## The mean nearest-neighbour distance of Ga2In2Se3S (P3m1) as a function of biaxial strain in the (0001) plane: locating the target

We want the biaxial strain in the (0001) plane at which the mean nearest-neighbour distance of Ga2In2Se3S (P3m1) comes to 2.5475 Å, give or take 0.0020 Å, and we are finding it with PBE+D3(BJ) in GPAW 26.7.0. Only -2.4, -1.2, 0, +1.2 and +2.4 % are open to us as settings for the runs.

At +2.4 %, the starting point, the result is 2.5567 Å.

Our current value is too high, and stretching a crystal usually moves its atoms apart. That tells us which side to search, so the next setting was 0 %, giving 2.5362 Å.

Following a straight line through the last two runs, the target should be near +1.3 %. At +1.2 %, the nearest setting available, we get 2.5464 Å.

This is close enough to the target of 2.5475 Å, and we stop after three runs.

Below is the complete list of runs, kept in the order they were made.

| strain (%) | mean nearest-neighbour distance (Å) |
|---|---|
| 2.4 | 2.5567 |
| 0 | 2.5362 |
| 1.2 | 2.5464 |